To find which of 15 crystals of space group R3m that contain nitrogen has a density of 5.44 g/cm³, within 0.30 g/cm³, we run r2SCAN calculations in the unnamed plane-wave code on one candidate at a time.

For guidance we use the mean atomic mass, which is known for all candidates:

```
candidate   mean atomic mass (u)
NbRuCN                     55.00
ZrTaCN                     74.55
Al4P3N                     26.86
ScIn3N4                    55.68
YSc2GaN4                   38.07
VWCN                       65.20
AlGa4As4N                  61.96
TiTa2Nb2N5                 66.56
TiTaCN                     63.71
ZrTaSiN                    78.57
Ti2SiN                     34.46
AgTeCN                     65.37
HfNbCN                     74.35
Al2PN                      24.74
HfTaCN                     96.36
```

Earlier results for crystals of space group R3m that contain nitrogen show that those with a higher mean atomic mass mostly have a higher density. We use this to guide the choice.

1. The calculation for HfTaCN, the first candidate, gives 14.00 g/cm³.
2. This lies above the target. A crystal with a lower mean atomic mass comes next, namely ScIn3N4 (55.68 u), and the result is 6.04 g/cm³.
3. Fitting a straight line to the last two points suggests a mean atomic mass of about 52.61 u. The candidate closest to that is NbRuCN (55.00 u): 8.51 g/cm³.
4. The result for NbRuCN moved away from the target, against the rule of thumb, so mean atomic mass is not all that counts. We continue the search. To come down, we choose Ti2SiN, whose mean atomic mass is lower, at 34.46 u. Its result is 4.68 g/cm³.
5. The last two results give a linear estimate of about 38.54 u for the mean atomic mass. Of the remaining crystals, YSc2GaN4, at 38.07 u, is nearest, and it gives 5.42 g/cm³.

That matches 5.44 g/cm³ closely enough, and we have found our crystal.